The task is to find the share of Pb replaced by Sn at which the Debye temperature of PbSe (rock salt) reaches 176 K, within 2 K. We answer this with PET-OMAD-S calculations in UPET. In this workflow the setting can take the values 0, 25, 50, 75 and 100 % and nothing in between.

A first run at 100 % yields 213 K.

The first run used the setting at one end of the available range, and its result was too high. That leaves only the settings on one side, so the workflow moves on to 75 %, which gives 199 K.

The linear estimate from the last two runs is about 34 %, so the next run is at 25 %, the nearest available setting. It gives 183 K.

From a straight line through the last two points, the target should lie near 3 %. The nearest setting we can use is 0 %, and it gives 175 K.

With that, the target is reached within the tolerance and the workflow stops.